For FeCo3 (P4/mmm), the biaxial strain in the (100) plane that gives a volume per atom of 11.38 Å³, within 0.02 Å³, is sought with PBE calculations in GPAW. Only the settings -1, 0, +1 and +2 % are available for runs.

The first run, at 0 %, gives 11.23 Å³.

It is known that stretching a crystal usually gives it more volume. With the current value too low, the next setting is +2 %, giving 11.52 Å³.

A straight line through the last two runs reaches the target at about +1.0 %. The nearest available setting, +1 %, gives 11.37 Å³.

The result lies within tolerance, and the search is complete after three runs.